Using GFN1-xTB in tblite, I searched for the biaxial strain in the (001) plane at which Si5GeN8 (Pm) has a mean nearest-neighbour distance of 1.767 Å, with a tolerance of 0.001 Å. The calculations were limited to the settings -1.5, -0.75, 0, +0.75 and +1.5 %. Any answer therefore refers to one of these values rather than to a point in between.

A first run was made at 0 %, and the result is 1.774 Å. It is known that stretching a crystal usually moves its atoms apart. As the result up to this point was too high, this pointed towards -0.75 %, which gave 1.770 Å. A linear estimate based on the last two runs gives about -1.31 %. The nearest available setting is -1.5 %, and there the result is 1.767 Å. This is within the tolerance, so the search ended here.